# YFe2Si2 (I4/mmm): biaxial strain in the (001) plane required for a target density

For YFe2Si2 (I4/mmm), the aim is a density of 5.77 g/cm³, within 0.01 g/cm³, by adjusting the biaxial strain in the (001) plane. Each run is calculated with PET-OMat-S in UPET. Calculations are available only at -1, 0, +1 and +2 %.

At 0 %, the first run yields 5.72 g/cm³. The result is too low, and because stretching a crystal usually lowers its density, the search moves to −1 %, where the value is 5.78 g/cm³. The search ends at −1 %, whose value of 5.78 g/cm³ meets the target, after two runs. By interpolation between the runs, the setting for exactly 5.77 g/cm³ is about −0.83 %.